The question here is at which share of Y replaced by La the formation energy of Y3ScO6 (R3) reaches -3.5261 eV/atom, within 0.0080 eV/atom. Calculations with AM05 in SIESTA are used to answer it. Calculations are available only at the following settings: 0, 33.3, 66.7 and 100 %.

A first calculation at 33.3 % yields -3.5407 eV/atom. Being below the target, this result calls for a second run to find the trend. At 0 % we obtain -3.5883 eV/atom. Going in the opposite direction, to 100 %, gives -3.4133 eV/atom, since the last step had led away from the target.

Since the results at 33.3 % and 100 % bracket the target, the next run is at 66.7 %, in between, and it yields -3.5215 eV/atom. That is close enough to the target of -3.5261 eV/atom, and the search stops. If exactly -3.5261 eV/atom is wanted, interpolation between the runs suggests about 58.7 %.